# Screening films with (11-20) faces that contain oxygen by ionisation energy

An ionisation energy of 5.2 eV, within 0.1 eV, is sought among 17 films with (11-20) faces that contain oxygen. The ionisation energy of each candidate is obtained separately from a PBEsol calculation in VASP.

The following table gives, for each candidate, the mean nearest-neighbour distance obtained in earlier calculations.

```
candidate         crystal structure    film  mean nearest-neighbour distance (Å)
KGdO2(11-20)                   R-3m   7.0 Å                                2.293
LiNbO3(11-20)                   R3c   5.1 Å                                1.853
AlAgO2(11-20)                  R-3m   8.6 Å                                1.896
ScAlO3(11-20)                   R3c   7.6 Å                                1.896
AlInO3(11-20)                   R3m   6.5 Å                                1.878
ScAlMgO4(11-20)                 R3m   6.5 Å                                1.887
Al2O3(11-20)                   R-3c   7.2 Å                                1.822
La2O3(11-20)                  P-3m1   7.8 Å                                2.291
InAgO2(11-20)                  R-3m   9.9 Å                                2.067
MgZnO2(11-20)                   R3m   9.7 Å                                1.926
ScZnInO4(11-20)                 R3m   3.4 Å                                1.960
SrZrO2(11-20)                   R3m   5.5 Å                                2.070
KScO2(11-20)                   R-3m   9.6 Å                                2.182
TaCuO3(11-20)                  R-3c  10.3 Å                                1.892
CoAgO2(11-20)                  R-3m   5.7 Å                                1.891
MgScGaO4(11-20)                 R3m   8.2 Å                                1.933
Li2TaNbO6(11-20)                R-3   7.7 Å                                1.921
```

Among films with (11-20) faces that contain oxygen, a larger mean nearest-neighbour distance has generally gone together with a lower ionisation energy in earlier results, which helps to decide which candidate to try.

The calculation for LiNbO3(11-20), the first candidate, yields an ionisation energy of 6.4 eV.

As the result is too high, the search moves to a larger mean nearest-neighbour distance and takes ScZnInO4(11-20) (1.960 Å), which comes out at 6.0 eV.

The last two results, taken on a straight line, point to a mean nearest-neighbour distance of about 2.174 Å, so KScO2(11-20) is chosen, whose mean nearest-neighbour distance of 2.182 Å is closest among those left. It gives 3.8 eV.

By a linear estimate from the last two results, the target corresponds to a mean nearest-neighbour distance near 2.041 Å. The closest remaining candidate is InAgO2(11-20) (2.067 Å), which yields 5.1 eV.

This meets the target of 5.2 eV within the tolerance, so this crystal is the match, after four runs.